### A crystal of the required elastic constant C44 among crystals that contain gallium

Out of 8 crystals that contain gallium, the aim was to find one with an elastic constant C44 of 42 GPa, allowing 3 GPa. Candidates were calculated one after another with PBE in the unnamed plane-wave code. Before the search, we gathered the mean nearest-neighbour distance of each candidate from earlier calculations:

```
candidate	structure	mean nearest-neighbour distance (Å)
GaIn3O6	R-3	2.08
AlGaSeO6	P-42_1m	1.86
LaSc2GaO6	R3	2.07
GaPb2SbO6	P4/mmm	2.13
AlGaIn2O6	P-6m2	1.98
GaAuGeSe4	I-4	2.46
GaAlN2	P-4m2	1.92
Ga2In3N5	R3m	2.05
```

For crystals that contain gallium, earlier results indicated that a larger mean nearest-neighbour distance mostly went with a lower elastic constant C44. We used this to choose among the candidates. A first run was made for AlGaIn2O6, giving 97 GPa. Since the last result was too high, a candidate with a larger mean nearest-neighbour distance was taken. For GaPb2SbO6 (2.13 Å), 58 GPa was obtained. The last value exceeded the target, so GaAuGeSe4, with its larger mean nearest-neighbour distance of 2.46 Å, was calculated next, giving 23 GPa. After three runs, the search was stopped. The results gathered and the guiding rule placed the mean nearest-neighbour distance of the wanted crystal between 2.13 Å and 2.46 Å, but no remaining candidate had a value there. Of the crystals computed, GaPb2SbO6 came closest, with 58 GPa.